The aim is to identify, among 13 crystals of two elements, a crystal whose longitudinal speed of sound is 7.97 km/s within 0.20 km/s. Candidates are calculated sequentially with r2SCAN+SOC, using VASP. The candidates and their mean nearest-neighbour distance, known from earlier calculations, are as follows.

```
candidate             mean nearest-neighbour distance (Å)
InSb (wurtzite)                                    2.8377
Mg2Si (antifluorite)                               2.7401
YPt3 (Cu3Au type)                                  2.8978
ScIn3 (Cu3Au type)                                 3.1787
ScN (rock salt)                                    2.2538
TaP (I4_1md)                                       2.5267
ScF3 (ReO3 type)                                   2.0210
TlCl (rock salt)                                   3.2097
Ge3As4 (P-43m)                                     2.4739
InAs (wurtzite)                                    2.6422
TaAs (I4_1md)                                      2.6130
AlF3 (ReO3 type)                                   1.7962
InN (rock salt)                                    2.3312
```

For crystals of two elements, earlier results indicate that the longitudinal speed of sound is mostly lower where the mean nearest-neighbour distance is larger. This trend is used to select the next candidate.

The first candidate is TaAs, with a calculated longitudinal speed of sound of 5.14 km/s. Since the value falls short of the target, the search moves to a smaller mean nearest-neighbour distance and takes ScF3 (2.0210 Å). Its result is 7.83 km/s. With this result the target of 7.97 km/s is met within the tolerance, and the search among the crystals ends here.